For Ni3Sn2Bi2 (C2/m), we search for the biaxial strain in the (010) plane that brings the mean nearest-neighbour distance to 2.640 Å, accepting any result within 0.001 Å. All runs use r2SCAN in the unnamed plane-wave code. Runs are available at -3, -2, -1 and 0 % and at no other settings.

The search opens with a run at 0 %, which gives 2.642 Å.

The value obtained so far is too high. Since stretching a crystal usually moves its atoms apart, the next run uses −2 %, which gives 2.631 Å.

The target is bracketed by the runs at −2 % and 0 %. A run at −1 %, in between, gives 2.636 Å.

We therefore have to stop without a setting that meets the target. The results for −1 % and 0 % bracket the target of 2.640 Å, but both miss the tolerance. 0 % comes closest, giving 2.642 Å. A straight line between the two results crosses the target at about −0.3 %.

For reference, the runs are listed below in the order in which they were made.

\begin{tabular}{lr}
\hline
strain (\%) & mean nearest-neighbour distance (Å) \\
\hline
0 & 2.642 \\
-2 & 2.631 \\
-1 & 2.636 \\
\hline
\end{tabular}